**Locating a target defect formation energy among gallium vacancies**

We want to find, among 9 gallium vacancies, one whose defect formation energy is 3.87 eV to within 0.10 eV. Each candidate is calculated in turn with PET-OMat-S in UPET 0.3.1. The table below lists the outward shift of the neighbours of each candidate, taken from earlier calculations.

| candidate | crystal structure | defect | mean outward shift of neighbours (Å) |
|---|---|---|---|
| Ga4InSbP4 | R3m | Ga vacancy (site 3 of 4), cell of 29 atoms | -0.04 |
| GaAuO2 | P6_3/mmc | Ga vacancy, cell of 31 atoms | 0.12 |
| Al3Ga3As4P2 | P3m1 | Ga vacancy (site 1 of 3), cell of 35 atoms | -0.22 |
| GaInAsP | R3m | Ga vacancy, cell of 27 atoms | -0.61 |
| ZnGa2Te4 | I-4 | Ga vacancy (site 1 of 2), cell of 34 atoms | -0.27 |
| Ga3SbAsP | P3m1 | Ga vacancy (next to 3 As and 1 Sb), cell of 23 atoms | -0.27 |
| Ga3Sb2P | P3m1 | Ga vacancy (next to 4 Sb), cell of 23 atoms | -0.29 |
| Mn3Ga | I4/mmm | Ga vacancy, cell of 31 atoms | -0.06 |
| Ga2CdS4 | I-4 | Ga vacancy (site 2 of 2), cell of 34 atoms | -0.04 |

In earlier results for gallium vacancies, the outward shift of the neighbours and the defect formation energy mostly rise together, those with a larger outward shift of the neighbours having a higher defect formation energy. We follow this trend in choosing.

The search opens with the Ga vacancy in Ga3SbAsP, whose defect formation energy is 2.31 eV.

The value lies below the target, so the next candidate should have a larger outward shift of the neighbours. We choose the Ga vacancy in Ga4InSbP4 (-0.04 Å) and obtain 3.87 eV.

That settles the search: this crystal is the one that was looked for.